At which biaxial strain in the (001) plane does the in-plane stress of CaZnAg (C2/m) reach -1.27 GPa, within 0.10 GPa? PET-OMAD-S calculations in UPET 0.3.1 answer this. Runs are possible at -1.5, -0.75, +0.75 and +1.5 %, and at no other setting.

The first run, at +0.75 %, gives 0.63 GPa. The current result is too high. We use the fact that more stretching needs more tensile stress and choose -1.5 % as the next setting. This run gives -1.30 GPa. That is close enough to the target -1.27 GPa, and the search ends. It takes two runs in total. Interpolation between the runs puts exactly -1.27 GPa at about -1.465 %.